Which of the 12 crystals that contain silicon has an effective hole mass within 0.10 mₑ of 1.48 mₑ? I calculated the candidates in turn with r2SCAN, using VASP.

Listed here is the band gap of each candidate, as obtained in earlier calculations.

\begin{tabular}{lrr}
\hline
candidate & structure & band gap (eV) \\
\hline
Si4GeSn & C222\_1 & 0.607 \\
Si3CN4 & Pm & 1.309 \\
Si5Sn3 & P-43m & 0.698 \\
HfSiO4 & P2\_1/c & 3.670 \\
Si7GeC8 & Cm & 2.530 \\
KGaSiO4 & P6\_3 & 4.627 \\
CaAu2SiS4 & I222 & 1.530 \\
Si13Ge & R3 & 0.773 \\
Hf2Si3C5 & P3m1 & 1.477 \\
Na2CaSiO4 & I-42m & 4.576 \\
SiO2 & P4\_12\_12 & 6.333 \\
Si9Ge & R3m & 0.731 \\
\hline
\end{tabular}

For crystals that contain silicon, previous results indicate that the band gap and the effective hole mass tend to rise together: where the band gap is larger, the effective hole mass is mostly larger as well. This informs the order of candidates. Starting with Si5Sn3, the result is 0.16 mₑ. The value is too low. Moving to a larger band gap, the next candidate was Si7GeC8, with 2.530 eV, and it gave 0.70 mₑ. A linear estimate from the last two points places the target near a band gap of 5.176 eV. The closest remaining candidate is KGaSiO4, at 4.627 eV, which yielded 2.56 mₑ. Draw a straight line through the last two points. It reaches the target at a band gap of roughly 3.409 eV. HfSiO4, at 3.670 eV, is the closest match left. It gives 2.03 mₑ. I have to report that the search did not turn up the crystal. From the data collected so far, and following the selection rule, its band gap ought to lie between 2.530 eV and 3.670 eV. No candidate that has not yet been tried sits in that window. For reference, the closest result was 2.03 mₑ for HfSiO4.